# Protocol: selecting one of the films that contain tungsten by its surface energy

The question is which of 11 films that contain tungsten has a surface energy of 3.026 J/m², within 0.090 J/m². I calculate the surface energy for one candidate at a time with PBEsol in VASP 6.6.1.

Before starting, I collect the known mean nearest-neighbour distance of each candidate from earlier calculations in a table.

| candidate | crystal structure | film | mean nearest-neighbour distance (Å) |
|---|---|---|---|
| CoWP(001) | Pnma | 6.7 Å | 2.2348 |
| W3Mo2(110) | C2/m | 4.2 Å | 2.4684 |
| FeCo2WP2(100) | Pmn2_1 | 3.6 Å | 2.2737 |
| WP(100) | I4_1md | 8.0 Å | 2.3891 |
| NiPtW(010) | Imm2 | 3.8 Å | 2.5148 |
| TiWO4(010) | Cmmm | 10.3 Å | 1.9336 |
| RuWO4(010) | Cmmm | 10.3 Å | 1.9427 |
| TiW(100) | Cmmm | 7.9 Å | 2.6196 |
| HfWO4(100) | Cmmm | 13.5 Å | 1.9678 |
| TaW(010) | Cmmm | 13.7 Å | 2.7365 |
| W2MoN3(11-20) | P-6m2 | 8.5 Å | 2.1043 |

Guide for the search: among films that contain tungsten, earlier results show that a larger mean nearest-neighbour distance mostly comes with a higher surface energy. The first candidate is TiW(100), which gives 2.841 J/m². With the result below the target, I go to a larger mean nearest-neighbour distance and calculate TaW(010) (2.7365 Å). It gives 3.007 J/m². With this crystal the target is met, and I end the search after two runs.